**The number of layers that gives ZrS2 (CdI2 type) a chosen electron affinity**

The task is to find a number of layers for ZrS2 (CdI2 type). At that number of layers, the electron affinity should be 4.93 eV, within 0.01 eV. Calculations with HSE06@PBE in GPAW answer this. These calculations used fixed structures. They had been relaxed earlier with PBE+D3(BJ). The settings at which a calculation may be performed are restricted to 1, 2, 3 and 5 layers.

The search begins at 3 layers. There the value is 4.96 eV. The value is too high. With one run, the direction is open. A second run at 2 layers yields 4.93 eV. This is within the tolerance. The search ends here.